This section seeks the biaxial strain in the (0001) plane that brings the density of Ga2In3Sb5 (R3m) to 5.88 g/cm³ within 0.01 g/cm³, using a series of LDA calculations in SIESTA 5.4.2. The set of settings at which calculations were possible is limited to -1.5, -0.75, 0, +0.75 and +1.5 %.

The search begins at 0 %, where the value obtained is 5.76 g/cm³.

The value obtained so far is too low. Since stretching a crystal usually lowers its density, the next run uses -1.5 %, which gives 5.88 g/cm³. This value meets the target of 5.88 g/cm³ within the tolerance, so no further runs are required.